The target is a shear modulus of 70 GPa within 6 GPa. Candidates are 12 crystals that contain carbon, calculated successively with PBE in the unnamed code. Previously calculated formation energies of the candidates are given below.

\begin{tabular}{lr}
\hline
candidate & formation energy (eV/atom) \\
\hline
Si5Sn2C (Cm) & 0.38 \\
HfTa2C3 (Immm) & -0.79 \\
ScTl3C3 (P6\_3/mmc) & 1.04 \\
ScGa3C3 (P6\_3/mmc) & 0.06 \\
GeSn2C (P-4m2) & 0.63 \\
ZrTiC2 (P4/mmm) & -0.82 \\
Hf3NbC4 (Pm-3m) & -0.90 \\
TaNb2C3 (P-6m2) & -0.21 \\
Ta3WMoC5 (Imm2) & -0.33 \\
ScIn3C3 (P6\_3/mmc) & 0.53 \\
Si6GeSn2C3 (Cm) & 0.36 \\
SiC (P6\_3mc) & -0.27 \\
\hline
\end{tabular}

Among crystals that contain carbon, a higher formation energy has mostly gone with a lower shear modulus in earlier results, and this guides the search.

SiC is tried first, with a shear modulus of 185 GPa.

Too high. A higher formation energy is needed, so GeSn2C (formation energy 0.63 eV/atom) is calculated, giving 37 GPa.

From a straight line through the last two points, the target lies at a formation energy near 0.43 eV/atom. We calculate Si5Sn2C (0.38 eV/atom) and obtain 23 GPa.

The step to Si5Sn2C went the wrong way, showing that the formation energy is not all that counts. We continue. To raise the result, the next candidate has a lower formation energy: ScGa3C3 at 0.06 eV/atom, yielding 118 GPa.

Linear estimation suggests a formation energy of about 0.22 eV/atom. Among those left, Si6GeSn2C3 (0.36 eV/atom) is closest, with a result of 69 GPa.

This crystal meets the target of 70 GPa, ending the search after five runs.